## Picking one of the crystals that contain carbon by its density

Which of 12 crystals that contain carbon has a density of 5.414 g/cm³, within 0.400 g/cm³? To find out, we calculate the density for one candidate after another with PBEsol in VASP 6.6.1.

For guidance, the table below gives the known mean atomic mass of each candidate.

| candidate | structure | mean atomic mass (u) |
|---|---|---|
| NbGe2Pb2C | P3m1 | 110.8 |
| Ta5MoC3N3 | P3m1 | 89.9 |
| NbVC2 | R3m | 42.0 |
| CO2 | C2 | 14.7 |
| Hf3Nb3C2N4 | Cm | 74.5 |
| Mn4BC | Pbcm | 40.4 |
| Mg4GeC | P4/mmm | 30.3 |
| Hf3CN2 | C2/m | 95.9 |
| Sc3ZrB2C4 | Amm2 | 29.6 |
| Nb6WP5C2 | P3m1 | 65.7 |
| NbW2CN2 | Cm | 83.4 |
| Hf2Al3C4 | P6_3/mmc | 54.0 |

Among crystals that contain carbon, a higher mean atomic mass has mostly gone together with a higher density in earlier results. We use this to choose the next candidate.

For Sc3ZrB2C4, the first candidate, the calculation yields 4.242 g/cm³. Because the result is too low, we choose NbVC2 next, whose mean atomic mass of 42.0 u is higher. Its value is 5.609 g/cm³. With this result the search is complete, as this crystal is the one we set out to find.